## Dependence of the volume per atom of InP (wurtzite) on strain along [11-20] under uniaxial stress

Calculations with MACE-MPA-0, performed in MACE 0.3.16, are used to determine the strain along [11-20] under uniaxial stress at which InP (wurtzite) attains a volume per atom of 26.59 Å³, within 0.01 Å³. The admissible settings for a run are limited to -2.4, -1.6, -0.8 and 0 %.

Starting at 0 %, the calculation gives 26.68 Å³.

At this stage the result was too high. It is known that stretching a crystal usually gives it more volume. Accordingly, the search moved to −0.8 %, where the calculated value was 26.60 Å³. As this is within the tolerance of the target value, no further runs were made. The search required two runs.